The aim is to identify, among 10 crystals that contain chlorine, a crystal with a minimum direct gap within 0.200 eV of 5.668 eV. The minimum direct gap is obtained with rSCAN in Quantum ESPRESSO for a single candidate at a time. These calculations start from structures that had been relaxed with PBEsol. Known in advance for all candidates is the mean atomic mass, as listed here:

| candidate | mean atomic mass (u) |
|---|---|
| KCl (rock salt) | 37.27 |
| Cs3BrCl2 (P-6m2) | 91.59 |
| Li2ICl (P3m1) | 44.06 |
| LiCl (rock salt) | 21.20 |
| NaCl (rock salt) | 29.22 |
| RbAgCl2 (P4/mmm) | 66.06 |
| Cu2ICl (P3m1) | 72.36 |
| SrCaPCl (P4/mmm) | 48.53 |
| Cs2KLiCl4 (P4mm) | 56.71 |
| SrCl2 (fluorite) | 52.84 |

For crystals that contain chlorine, previous results indicate that the minimum direct gap is mostly smaller where the mean atomic mass is higher. The choice of the next candidate is based on this trend.

Cs3BrCl2 is calculated first and gives 4.977 eV. Being too low, this result points to a crystal with a lower mean atomic mass. The choice falls on Cu2ICl (72.36 u), which yields 1.033 eV. The outcome for Cu2ICl departs from what the mean atomic mass would suggest, moving away from the target. With this in mind, the search is continued. A lower mean atomic mass is called for, as the last value was too low. For NaCl, with a mean atomic mass of 29.22 u, the calculation gives 5.868 eV. This crystal therefore meets the requirement, and the search ends.